**Tuning the density of GeSn3O8 (C2/m) through the biaxial strain in the (010) plane**

The question was which biaxial strain in the (010) plane brings the density of GeSn3O8 (C2/m) to 6.574 g/cm³, give or take 0.020 g/cm³. I answered it with PBEsol runs in VASP. We can only run it at 0, +1.5, +3 and +4.5 %.

First I tried 0 %. The result was 6.714 g/cm³. The value is too high. From physics, stretching a crystal usually lowers its density. So the next run uses +3 %. The result is 6.446 g/cm³. Drawing a straight line through the last two points gives about +1.6 %. The closest I could run was +1.5 %, which gave 6.581 g/cm³. This lies within the tolerance of the target. The search took three runs.